Here we have 10 point defects in crystals that contain scandium. We want one whose defect formation energy is 4.25 eV, give or take 0.40 eV. The runs use PBEsol in VASP, one candidate at a time.

Earlier calculations give the outward shift of the neighbours of each candidate. The table below lists them.

| candidate | crystal structure | defect | mean outward shift of neighbours (Å) |
|---|---|---|---|
| Sc2BiClO4 | P4/mmm | Bi vacancy, cell of 31 atoms | 0.21 |
| Sc5InN6 | C2/m | N vacancy (next to 1 In and 5 Sc), cell of 35 atoms | 0.05 |
| Sc2AlN3 | P-3m1 | Sc-on-Al antisite, cell of 24 atoms | 0.06 |
| Sc2SO2 | P6_3/mmc | O vacancy, cell of 29 atoms | 0.06 |
| YSc5N6 | P-3m1 | N vacancy (site 2 of 3), cell of 35 atoms | 0.11 |
| ScAlInN3 | P3m1 | Al-on-In antisite, cell of 24 atoms | -0.12 |
| Sc3Al2N5 | R-3m | Al vacancy, cell of 39 atoms | 0.11 |
| ScAlN2 | R-3m | N-on-Al antisite, cell of 28 atoms | 0.11 |
| ScTe | P6_3/mmc | Te vacancy (site 2 of 2), cell of 31 atoms | -0.19 |
| YSc2InN4 | R-3m | In-on-Sc antisite, cell of 32 atoms | 0.05 |

Earlier results hold a useful hint for point defects in crystals that contain scandium. Those with a larger outward shift of the neighbours tend to have a higher defect formation energy. So the outward shift of the neighbours guides the search. Our first choice is the Te vacancy in ScTe. The calculated defect formation energy is 3.57 eV. The value is below the target. Next comes the Al-on-In antisite in ScAlInN3, whose outward shift of the neighbours is larger at -0.12 Å. The result is -2.52 eV. The result for the Al-on-In antisite in ScAlInN3 moved away from the target, against the rule of thumb. So the outward shift of the neighbours is not all that counts. We continue the search. Since the result is too low, a candidate with a larger outward shift of the neighbours was selected, namely the Al vacancy in Sc3Al2N5 (0.11 Å), which gives 8.26 eV. Too high. We need a smaller outward shift of the neighbours, so we take the In-on-Sc antisite in YSc2InN4 (0.05 Å). It gives 4.46 eV. The result is close enough to 4.25 eV, and the search stops here.